Using VASP with PBE, the formation energy is calculated for candidates from 15 crystals that contain mercury, one at a time, until one reaches -0.267 eV/atom within 0.030 eV/atom. For each candidate, the mean atomic mass is available in advance, as follows.

```
candidate    structure  mean atomic mass (u)
Mn6ZnHgCN         P4mm                    62
MgHg4O5            R3m                    91
Zn3HgTe2Se2       P3m1                   101
Fe2Hg5Rh2         Fmmm                   147
In2HgS4         spinel                    80
NdCoHg4         P2_1/m                   168
ZnCdHg4Te6          C2                   145
ZnHg2Te2Se       I-4m2                   133
Zn3Hg3Sn2S8       P3m1                    81
Zn5HgS6           P3m1                    60
Mn2HgS3           Imm2                    68
TbMnHg3          Pm-3m                   163
Ti2HgN2           P4mm                    65
Mg2HgSe3         P-3m1                    81
Hg5Se3S2         I-4m2                   130
```

The choice is guided by earlier results for crystals that contain mercury, in which a higher mean atomic mass usually accompanies a higher formation energy. The first candidate is TbMnHg3, whose formation energy comes out at -0.153 eV/atom. Since the result is above the target, Fe2Hg5Rh2 is chosen next for its lower mean atomic mass of 147 u. Its result is 0.215 eV/atom. The result for Fe2Hg5Rh2 moved away from the target, against the rule of thumb, so the mean atomic mass is evidently not the only factor. The search continues. With the value above the target, a candidate with a lower mean atomic mass is needed, and Zn3Hg3Sn2S8 (81 u) gives -0.342 eV/atom. Drawing a straight line through the two latest results gives a mean atomic mass of about 90 u. MgHg4O5, with 91 u, is the nearest of those remaining and gives -0.631 eV/atom. The rule of thumb fails for MgHg4O5, whose result lies further from the target, so the mean atomic mass cannot be all that matters. The search continues from here. Since the result is below the target, ZnCdHg4Te6 is chosen next for its higher mean atomic mass of 145 u. Its result is -0.183 eV/atom. Linear estimate from the last two results: mean atomic mass about 135 u. Closest remaining candidate: ZnHg2Te2Se, at 133 u. Result: -0.265 eV/atom. The result is within tolerance of the target, which identifies this as the crystal sought.